The aim is to find which of 9 crystals of space group P-62m has a bulk modulus of 189 GPa, within 4 GPa. The bulk modulus is calculated for one candidate at a time with PBEsol in the unnamed code. Values of the mean nearest-neighbour distance from earlier calculations are available for the candidates and are summarised below.

\begin{tabular}{lr}
\hline
candidate & mean nearest-neighbour distance (Å) \\
\hline
ZrTiGe & 2.674 \\
Zr6GeBi2 & 2.848 \\
BaLiP & 2.989 \\
YAgSn & 2.911 \\
HfMoSi & 2.606 \\
YAgGe & 2.779 \\
HfTiSi & 2.629 \\
TiMoGe & 2.577 \\
TiPdSi & 2.497 \\
\hline
\end{tabular}

The choice was guided by earlier results for crystals of space group P-62m, in which a larger mean nearest-neighbour distance mostly comes with a lower bulk modulus.

The search begins with YAgSn, which gives 84 GPa.

Since the value is too low, the next candidate should have a smaller mean nearest-neighbour distance. TiMoGe (2.577 Å) is chosen and gives 187 GPa.

The search ends here, as this crystal fits the target. In total, two runs were made.